## Setting the density of Al2FeRuO6 (R3) by varying the biaxial strain in the (0001) plane

We search for the biaxial strain in the (0001) plane that sets the density of Al2FeRuO6 (R3) to 5.02 g/cm³ within 0.01 g/cm³. Each run uses PET-OMat-S in UPET. Calculations are available only at 0, +0.75, +1.5 and +2.25 %.

We begin with 0 %, which gives 5.16 g/cm³. The result to date is too high. The next step follows from the fact that stretching a crystal usually lowers its density. Setting +0.75 % gives 5.12 g/cm³.

We draw a straight line through the last two results. It reaches the target at about +2.63 %. At +2.25 %, the nearest option, we obtain 5.03 g/cm³. The search is complete after three runs, as this result lies within the tolerance.